### A target ionisation energy among films with (11-20) faces

We calculate the ionisation energy of 12 films with (11-20) faces one by one with HSE06 in VASP 6.6.1 until one reaches 6.9 eV within 0.1 eV. We use crystal structures that were relaxed beforehand with PBE. For each candidate, the band gap is already known from earlier calculations:

| candidate | crystal structure | film | band gap (eV) |
|---|---|---|---|
| Mg2ZnCdO4(11-20) | R3m | 6.2 Å | 2.50 |
| AlGa2SbAs2(11-20) | P3m1 | 8.4 Å | 1.57 |
| MgCdS2(11-20) | P3m1 | 6.2 Å | 3.55 |
| InCuTe2(11-20) | P3m1 | 8.8 Å | 0.94 |
| AlGaPN(11-20) | P3m1 | 3.5 Å | 3.31 |
| CaMgAl4Si4(11-20) | – | 8 Å, Mg at the surface | 0.53 |
| Y2ScAlN4(11-20) | R3m | 8.2 Å | 1.56 |
| Sc3Al2InN6(11-20) | – | 9 Å, In at the surface | 1.44 |
| MgZnO2(11-20) | P3m1 | 6.6 Å | 3.81 |
| Al3AsP2(11-20) | P3m1 | 3.9 Å | 2.93 |
| MgCdTe2(11-20) | R3m | 7.0 Å | 2.62 |
| MgZrN2(11-20) | R-3m | 9.7 Å | 2.35 |

Earlier results for films with (11-20) faces show that those with a larger band gap mostly have a higher ionisation energy. This guides the choice of candidates.

We begin with AlGa2SbAs2(11-20), which gives 5.3 eV. This is too low, so we turn to a crystal with a larger band gap: Al3AsP2(11-20), with 2.93 eV, which gives 6.4 eV. Drawing a straight line through the two latest results, we expect the target at a band gap of about 3.55 eV. We take MgCdS2(11-20), at 3.55 eV the closest left, and obtain 6.9 eV. The result matches the target within the tolerance, which identifies this crystal as the one sought.